# Selection from crystals that contain carbon by minimum direct gap

Among 10 crystals that contain carbon, the aim is a minimum direct gap of 0.9 eV (tolerance 0.1 eV). Candidates are calculated one by one using optB86b-vdW in VASP. These calculations start from structures relaxed with PBEsol. For all candidates, the mean atomic mass is available beforehand:

```
candidate  structure  mean atomic mass (u)
BaCSNCl       P2_1/m                  46.2
LuIn3C3     P6_3/mmc                  79.4
Ge3C5          P-43m                  34.7
SiC           P6_3mc                  20.0
SiC         wurtzite                  20.0
Al8C4S3O         R3m                  23.5
TiSi3C4        P-4m2                  22.5
SnC2O6          C222                  26.5
VGaC2            R3m                  36.2
ScIn3C3     P6_3/mmc                  60.8
```

Guided by earlier results for crystals that contain carbon, in which the minimum direct gap is mostly smaller where the mean atomic mass is higher, the search proceeds accordingly.

We start with Al8C4S3O, which gives 0.4 eV. Since the value lies below the target, we choose SiC (wurtzite), a crystal with a lower mean atomic mass (20.0 u). It returns 4.0 eV. Too high: the next candidate needs a higher mean atomic mass. TiSi3C4, at 22.5 u, yields 1.4 eV. No remaining candidate has a mean atomic mass in the expected range of 22.5 u to 23.5 u, a range that follows from the results and the search rule together. The search therefore stops after three runs. The closest result is 1.4 eV, for TiSi3C4.